We sought the biaxial strain in the (001) plane at which the volume per atom of GeSe (rock salt) reaches 20.9 Å³, within 0.1 Å³. The volume per atom was calculated with PBEsol in the unnamed code. Only -1.5, 0, +1.5 and +3 % are available as settings for the runs.

Starting at 0 %, we obtain 21.5 Å³. It is known that stretching a crystal usually gives it more volume. The result so far was too high, so the next setting was −1.5 %. This gave 20.9 Å³. This lies within the tolerance, which ends the search after two runs.